At which biaxial strain in the (110) plane does the mean nearest-neighbour distance of C (diamond) come to 1.5194 Å, within 0.0030 Å? Calculations with r2SCAN in the unnamed code are used to answer this. Calculations are available only at the following settings: -3, -1.5, 0, +1.5 and +3 %.

The search begins at 0 %, which gives 1.5416 Å. The next run uses −3 % and gives 1.4980 Å. This choice follows from the value so far being too high, since stretching a crystal usually moves its atoms apart.

Drawing a straight line through the last two results gives about −1.5 % for the target. The run is made at −1.5 %, the nearest available setting, and yields 1.5195 Å. The result agrees with the target of 1.5194 Å within the tolerance, so the search stops here.

The following table gives each of these runs in turn, in the order in which they were carried out.

| strain (%) | mean nearest-neighbour distance (Å) |
|---|---|
| 0 | 1.5416 |
| −3 | 1.4980 |
| −1.5 | 1.5195 |